# Screening crystals that contain manganese by maximum atomic spin moment

I looked for a crystal among 9 crystals that contain manganese with a maximum atomic spin moment of 3.4 μB within 0.1 μB, calculating one candidate at a time with vdW-DF-cx in SIESTA.

The density of states near the Fermi level for each candidate, from earlier calculations:

\begin{tabular}{lrr}
\hline
candidate & structure & DOS within 0.2 eV of the Fermi level (states/eV per atom) \\
\hline
MnAu2 & I4/mmm & 0.31 \\
Mn2NiPt & Pmmm & 0.59 \\
MnNiSb & half-Heusler & 0.25 \\
RbMnCuN2 & P-4m2 & 0.45 \\
Mn2CoNi & P2/m & 1.62 \\
MnZnO2 & P-6m2 & 0.15 \\
MnCo & CsCl type & 0.90 \\
TiMnCo2 & Heusler & 0.49 \\
Mn4Te3Se & P4mm & 0.80 \\
\hline
\end{tabular}

In earlier results for crystals that contain manganese, the maximum atomic spin moment was mostly smaller where the density of states near the Fermi level was higher. I took this as the guide for the search.

I started with Mn4Te3Se. Its maximum atomic spin moment comes out as 1.7 μB.

The value is too low, so a lower density of states near the Fermi level is needed. MnZnO2, at 0.15 states/eV per atom, gives 4.5 μB.

The linear estimate from the last two results is a density of states near the Fermi level of about 0.41 states/eV per atom. The closest remaining candidate is RbMnCuN2, at 0.45 states/eV per atom, giving 2.9 μB.

A linear estimate through the last two results puts the density of states near the Fermi level at about 0.36 states/eV per atom. The nearest remaining crystal, MnAu2 at 0.31 states/eV per atom, gives 3.8 μB.

The search is done and did not find the crystal. Judging from the rule and the four runs made, it should have a density of states near the Fermi level between 0.31 states/eV per atom and 0.45 states/eV per atom, and none of the candidates not yet tried lies between those values. Of what was computed, MnAu2 came closest at 3.8 μB.